Calculations with PBEsol, run in VASP 6.6.1, are used here to find which of 15 crystals that contain iodine has a density of 3.27 g/cm³, within a tolerance of 0.08 g/cm³, testing one candidate at a time. Each candidate comes with a known mean atomic mass, as listed here.

```
candidate       structure  mean atomic mass (u)
K8SnPbI12            P2/m                 98.25
Cs2SnPbI6            P4/m                135.31
Cs2PbI5Br            I4mm                131.94
MgScTe2I            I-4m2                 90.27
K3NaI4              Pm-3m                 80.99
CsNaI2             P4/mmm                102.42
K2PtI4             P4/mmm                111.55
CaH12I2O6            P321                 19.14
Cs2Mg2I3BrCl2          Pm                 84.59
Cs3Rb2I3Br2        I4/mmm                111.02
Zn2PI               P-6m2                 72.16
Mg2GaTlI8            Cmmm                111.49
Cs2TeI3Cl3           Fmm2                 97.83
Cs3RbLi2In2I12        R3m                112.53
Cs2SnI4BrCl          I4mm                111.94
```

For crystals that contain iodine, earlier results suggest a useful rule: where the mean atomic mass is higher, the density is mostly higher too. This helps decide which candidate to try. The calculation for Cs2PbI5Br, the first candidate, gives 5.17 g/cm³. The last result lies above the target, which calls for a lower mean atomic mass. The candidate K3NaI4, at 80.99 u, yields 3.29 g/cm³. With this, the target of 3.27 g/cm³ is met within the tolerance, and the search among the crystals is over.